Calculations with WC in Quantum ESPRESSO 7.5 are used to establish the biaxial strain in the (100) plane that gives TiSi (Cmmm) a volume per atom of 14.36 Å³, to within 0.01 Å³. The available settings are restricted to -0.5, 0, +0.5 and +1 %.

The first run, at 0 %, gives 14.22 Å³. The current value being too low, the next setting is taken on the side indicated by the fact that stretching a crystal usually gives it more volume. At +0.5 %, 14.29 Å³ is found. From a straight line through the two latest points, the target is expected at about +1.00 %. A run at +1 %, the nearest possible setting, gives 14.36 Å³. With this result inside the tolerance, the search is complete after three runs.